For MgZn5O6 (R3), the band gap depends on the biaxial strain in the (10-10) plane. Runs with PBEsol in Quantum ESPRESSO 7.5 find the biaxial strain in the (10-10) plane that gives 0.934 eV, within 0.010 eV. The choice of setting is limited to -3, -1.5, 0, +1.5 and +3 %.

The first run, at -3 %, gives 1.122 eV. The value from the first run is too high. That run used an extreme setting, so only one direction is left. We take -1.5 % next. The result is 1.120 eV.

Not far enough yet. Going further, to 0 %, gives 1.119 eV. The step helped, but more is needed. At +3 %, the run gives 0.928 eV. The target 0.934 eV is met within the tolerance. The search ends here.